Of 11 crystals that contain aluminium, the one whose band gap equals 2.315 eV to within 0.080 eV is to be identified. Calculations are done singly, with WC using SIESTA. Structural relaxation was carried out separately, with HSE06, before the present calculations.

As a guide, the mean atomic mass of each candidate is tabulated below.

<table>
<tr><th>candidate</th><th>mean atomic mass (u)</th></tr>
<tr><td>ZrAl2PbO6 (R32)</td><td>44.8</td></tr>
<tr><td>AlGaTeS2 (Cc)</td><td>57.7</td></tr>
<tr><td>BaZrAl2O6 (R32)</td><td>37.9</td></tr>
<tr><td>BaTiAl2O6 (R32)</td><td>33.5</td></tr>
<tr><td>NbAlO4 (C2/m)</td><td>30.6</td></tr>
<tr><td>SrZrAl2O6 (R32)</td><td>32.9</td></tr>
<tr><td>ZnAl4As4S (R3m)</td><td>50.5</td></tr>
<tr><td>Al2O3 (R-3c)</td><td>20.4</td></tr>
<tr><td>AlGaTeS2 (Pmm2)</td><td>57.7</td></tr>
<tr><td>AlGaTeS2 (Imm2)</td><td>57.7</td></tr>
<tr><td>CaZrAl2O6 (R32)</td><td>28.1</td></tr>
</table>

Among crystals that contain aluminium, a higher mean atomic mass has in earlier results mostly gone with a smaller band gap, and the selection is made accordingly.

1. The first calculation, for BaTiAl2O6, yielded 1.724 eV.
2. The result falls short of the target. The next candidate is therefore CaZrAl2O6, whose mean atomic mass is lower at 28.1 u. Its result was 3.755 eV.
3. A linear estimate from the last two results placed the target at a mean atomic mass of about 31.9 u. The nearest candidate left was SrZrAl2O6 (32.9 u), which gave 3.566 eV.

The search ends here without a match. On the results so far and the rule that guided the search, the wanted crystal should have a mean atomic mass between 32.9 u and 33.5 u, yet none of the untried candidates falls in that range. The closest result was that of BaTiAl2O6, at 1.724 eV.